The goal is to find the biaxial strain in the (001) plane that gives CdTe (zinc blende) a minimum direct gap of 0.632 eV, within 0.010 eV. Calculations with LDA in SIESTA are used for this. The calculations can only be done at 0, +1, +2 and +3 %.

The first run, at 0 %, gives 0.702 eV.
A value above the target at the end of the range leaves only one direction open. The run with +2 % comes next and gives 0.552 eV.
Following a straight line through the last two points, the target lies near +0.9 %. The next run is therefore at +1 %. It gives 0.625 eV.
The target of 0.632 eV is met within the tolerance. The search took three runs.

The table below lists all runs described above, in the order they were made.

| strain (%) | minimum direct gap (eV) |
|---|---|
| 0 | 0.702 |
| 2 | 0.552 |
| 1 | 0.625 |